Among 9 crystals of space group P6_222, a crystal with a bulk modulus of 178 GPa, within 4 GPa, is sought. Calculations with PET-OMAD-S in UPET are carried out for one candidate after another. Values of the volume per atom from earlier calculations are given below for all candidates.

\begin{tabular}{lr}
\hline
candidate & volume per atom (Å³) \\
\hline
CrSi2 & 11.6 \\
MoPb2 & 21.7 \\
TaSi2 & 14.3 \\
WPb2 & 21.7 \\
MoSn2 & 19.1 \\
MoSi2 & 13.2 \\
WSi2 & 13.3 \\
WSn2 & 19.1 \\
SrPt2Si & 19.8 \\
\hline
\end{tabular}

The choice was guided by earlier results for crystals of space group P6_222, in which the bulk modulus is mostly lower where the volume per atom is larger. For the first candidate, CrSi2, a value of 202 GPa is found. With the result too high, TaSi2 is taken next, as its volume per atom of 14.3 Å³ is larger. It gives 179 GPa. The target of 178 GPa is matched within the tolerance by this crystal, and the search was closed after two runs.